A maximum zone-centre phonon frequency without LO shift of 195.03 cm⁻¹, within 20.00 cm⁻¹, is the target for a search among 9 crystals that contain zinc. The calculations use PBEsol in VASP, one candidate after another.

Known values of the mean atomic mass for all candidates:

| candidate | mean atomic mass (u) |
|---|---|
| ZnIn2SnO6 (R3) | 51.0 |
| HfZnCu2S4 (I-4) | 62.4 |
| Zn2CdSe3 (P3m1) | 80.0 |
| ZnCuO2 (R3m) | 40.2 |
| ZnHgSe2 (P3m1) | 106.0 |
| ZnSiO3 (R32) | 28.3 |
| Zn4SeS3 (Pm) | 54.6 |
| HfZn2SiO6 (R3) | 43.3 |
| Zn3HgS4 (P3m1) | 65.6 |

Among crystals that contain zinc, a higher mean atomic mass has mostly gone with a lower maximum zone-centre phonon frequency without LO shift in earlier results, and the search uses this as a guide.

The first candidate is Zn4SeS3, with a maximum zone-centre phonon frequency without LO shift of 328.62 cm⁻¹. The result is too high. A crystal with a higher mean atomic mass follows, Zn3HgS4 at 65.6 u, and gives 338.07 cm⁻¹. The rule of thumb fails for Zn3HgS4, whose result moved away from the target. The mean atomic mass does not settle the matter alone. Since the value lies above the target, Zn2CdSe3 is chosen next for its higher mean atomic mass of 80.0 u. It yields 226.75 cm⁻¹. This is too high, so the next candidate has a higher mean atomic mass: ZnHgSe2, at 106.0 u. It gives 207.45 cm⁻¹. At 207.45 cm⁻¹, ZnHgSe2 reaches the target of 195.03 cm⁻¹, after four runs.